Our task is to find the biaxial strain in the (100) plane for which the density of NbInPb2O6 (Amm2) comes to 7.78 g/cm³, allowing a deviation of 0.02 g/cm³. The calculations are done with PBE in VASP 6.6.1. Keep in mind that the search is limited to the settings -2, -1, 0, +1 and +2 %, because runs can only be carried out at these.

A first run at -1 % returns 7.99 g/cm³.

The result so far is too high. Since stretching a crystal usually lowers its density, the next setting should lie on the side that corrects this, so we ran +1 %, which gave 7.79 g/cm³.

The value is within the tolerance, which completes the search after two runs.